## Search among crystals of space group Cm for a given minimum direct gap

Which of 12 crystals of space group Cm has a minimum direct gap within 0.1 eV of 1.1 eV? Candidates are calculated one by one with PBE in CP2K. For each candidate, the formation energy from earlier calculations is given below.

```
candidate    formation energy (eV/atom)
Al2InBN4                         -0.663
Al3BiO6                          -2.217
ScGa3O6                          -2.229
TaBi2PO8                         -1.735
LaY2ScO6                         -3.420
ZnSn5O6                          -1.156
YAl4GaN6                         -1.171
Zn5Cd3Se3S5                      -0.725
Y2TaPO8                          -2.843
GeSnSb4Se8                       -0.192
La3YO6                           -3.358
AlGa2InSe6                       -0.555
```

The candidates are crystals of space group Cm. For such crystals of space group Cm, earlier results link a higher formation energy with a smaller minimum direct gap in most cases. The choice relies on this link.

1. For the first candidate, ScGa3O6, the minimum direct gap comes out as 2.4 eV.
2. Above target. Next is ZnSn5O6, chosen for its higher formation energy (-1.156 eV/atom), with the result 1.8 eV.
3. The result is too high, so the next candidate has a higher formation energy: AlGa2InSe6, at -0.555 eV/atom. It gives 0.5 eV.
4. On a linear estimate, the target corresponds to a formation energy of about -0.832 eV/atom. Among the candidates not yet tried, Zn5Cd3Se3S5 is closest with -0.725 eV/atom. Its result is 1.1 eV.

With this result the target of 1.1 eV is met, and the search stops after four runs.